# Tuning the volume per atom of RbCl (rock salt) by share of Cl replaced by F

The question is which share of Cl replaced by F gives RbCl (rock salt) a volume per atom of 29.54 Å³, within 0.60 Å³. Runs at several settings with PBEsol in Quantum ESPRESSO answer it. For reference, the available settings are 0, 25, 50, 75 and 100 %, and no others.

Starting at 75 %, the calculation gives 26.33 Å³. That lies too low. To see how the value responds, a second run follows at 25 %, giving 32.60 Å³. From the last two runs, a linear estimate gives roughly 49 %. The next run is at 50 %, the nearest available setting, with a result of 29.77 Å³. This lies within the tolerance, so the search ends after three runs.